The search covers 8 crystals with the zinc-blende structure. For each candidate, VASP 6.6.1 calculates the cohesive energy with PBEsol. The target is 4.5 eV/atom, with a tolerance of 0.1 eV/atom. AFQMC was used for an earlier relaxation of the crystal structures.

The table below gives the known mean atomic mass of each candidate.

| candidate | mean atomic mass (u) |
|---|---|
| InP | 72.90 |
| SiC | 20.05 |
| SnC | 65.36 |
| GaP | 50.35 |
| GeC | 42.32 |
| BeS | 20.54 |
| SiGe | 50.36 |
| ZnSe | 72.18 |

Earlier results for crystals with the zinc-blende structure show that those with a higher mean atomic mass mostly have a lower cohesive energy. This guides the choice of candidates. The first candidate is InP. Its cohesive energy comes out as 3.5 eV/atom. The target is higher than this result. The next choice is SiGe, whose mean atomic mass is lower, at 50.36 u. It gives 4.5 eV/atom. The sought crystal has been found. No further candidates are checked.